At which pressure does the volume per atom of FeNi (CsCl type) reach 11.44 Å³, within 0.02 Å³? Calculations with PBE in VASP 6.6.1 are used to find it. The available settings are 0, 2.5, 5 and 7.5 GPa, and runs at any other setting are not possible.

The first run, at 0 GPa, gives 11.59 Å³.

The result so far is too high, and pressure lowers the volume per atom. This points to 2.5 GPa. Result: 11.43 Å³.

That meets the target of 11.44 Å³. Search complete.

Exactly 11.44 Å³ corresponds to roughly 2.34 GPa, interpolated between the runs.